Among 12 crystals of two elements, we looked for one with a minimum direct gap of 0.872 eV, within 0.200 eV. The minimum direct gap was calculated with HSE06@PBE in GPAW 26.7.0, candidate by candidate. The geometries came from an earlier relaxation with PBE.

The mean atomic mass was already known for every candidate. It is listed below.

```json
[
  {"candidate": "CaH2", "structure": "Pnma", "mean atomic mass (u)": 14.0},
  {"candidate": "WSe3", "structure": "P4/ncc", "mean atomic mass (u)": 105.2},
  {"candidate": "PtS2", "structure": "Fd-3m", "mean atomic mass (u)": 86.4},
  {"candidate": "ZrO2", "structure": "P4_2/mnm", "mean atomic mass (u)": 41.1},
  {"candidate": "BP", "structure": "zinc blende", "mean atomic mass (u)": 20.9},
  {"candidate": "ZrSe2", "structure": "P4_2/nmc", "mean atomic mass (u)": 83.1},
  {"candidate": "ZnF2", "structure": "fluorite", "mean atomic mass (u)": 34.5},
  {"candidate": "Ga2O3", "structure": "C2/m", "mean atomic mass (u)": 37.5},
  {"candidate": "AlN", "structure": "P6_3/mmc", "mean atomic mass (u)": 20.5},
  {"candidate": "AlN", "structure": "WC type", "mean atomic mass (u)": 20.5},
  {"candidate": "CdP2", "structure": "Pna2_1", "mean atomic mass (u)": 58.1},
  {"candidate": "Li3As", "structure": "Fm-3m", "mean atomic mass (u)": 23.9}
]
```

The choice followed earlier results for crystals of two elements. In these, the minimum direct gap was mostly smaller where the mean atomic mass was higher.

A first calculation on AlN (P6_3/mmc) gave a minimum direct gap of 4.467 eV.

That was too high. So a crystal with a higher mean atomic mass came next: PtS2, with 86.4 u. It gave 2.095 eV.

Above the target. A crystal with a higher mean atomic mass was needed. We took WSe3 (105.2 u), which gave 0.873 eV.

That was within the tolerance, so this crystal was the one sought. No more crystals were tried.